Runs with G0W0@PBE in VASP determine at which shear strain between [11-20] and [0001] the band gap of ZnO (wurtzite) equals 2.070 eV, within 0.001 eV. The crystal structures come from a prior relaxation with LDA. Our setup supports runs at 0, +1.5, +3 and +4.5 % only.

We start at 0 % and obtain 2.139 eV.

The first run uses a setting at the end of the available range and gives a value that is too high. Only settings on one side remain, so the next run uses +1.5 %, which gives 2.073 eV.

The result moves toward the target but falls short, so we continue to +3 % and obtain 2.070 eV.

The target of 2.070 eV is met within the tolerance, so no further run is needed.

The table below lists all runs described above in the order in which they were made.

| strain (%) | band gap (eV) |
|---|---|
| 0 | 2.139 |
| 1.5 | 2.073 |
| 3 | 2.070 |